## Selecting among crystals that contain germanium by maximum atomic spin moment

One candidate at a time, LDA calculations in FLEUR give the maximum atomic spin moment of 13 crystals that contain germanium, until one reaches 1.2 μB within 0.1 μB. A prior relaxation with PBEsol provided the crystal structures for these calculations.

Values of the density of states near the Fermi level, known from earlier calculations, are available for every candidate:

| candidate | DOS within 0.2 eV of the Fermi level (states/eV per atom) |
|---|---|
| CoMoGe (P-62m) | 1.386 |
| MnCoRu2Ge2 (P3m1) | 0.497 |
| Mn2CoGe (F-43m) | 0.876 |
| VCd2Ge (P4/mmm) | 1.070 |
| MnFe2CoGe2 (P3m1) | 0.651 |
| VGe3 (Pm-3n) | 0.683 |
| Mn2CoRuGe2 (P-6m2) | 0.742 |
| Ti3Co3SiGe2 (P-62m) | 0.853 |
| Mn2CoRhGe2 (P-6m2) | 0.752 |
| VZn2Ge (P4/mmm) | 0.893 |
| TaRu2Ge (P4/mmm) | 0.977 |
| Fe3Ge (Cu3Au type) | 1.070 |
| CoWGe (P-62m) | 1.329 |

Earlier results for crystals that contain germanium show that those with a higher density of states near the Fermi level mostly have a smaller maximum atomic spin moment. The search uses this to choose the next candidate. First calculated is TaRu2Ge. Its maximum atomic spin moment comes out as 0.0 μB. To raise the result, the search moves to a lower density of states near the Fermi level, choosing VGe3 (0.683 states/eV per atom). Its result is 1.3 μB. With this value inside the tolerance, the crystal is the one sought, and the workflow finishes after two runs.